The pressure at which the lattice parameter c of Mg2TeS (P4/mmm) attains 5.42 Å, to within 0.01 Å, is to be determined. For this purpose, calculations are carried out with MACE-MPA-0 using MACE. The settings open to calculation are restricted to 0, 2, 4 and 8 GPa.

A first calculation is made at 0 GPa, giving 5.62 Å. Because the current result is too high and pressure usually shortens the lattice parameters, the search proceeds to 4 GPa. The value found there is 5.51 Å.

From a straight line through the two most recent results, the target is expected at about 7.3 GPa. At 8 GPa, the closest setting available, 5.42 Å is obtained. Since this falls within the tolerance, the search is complete, three runs having been made.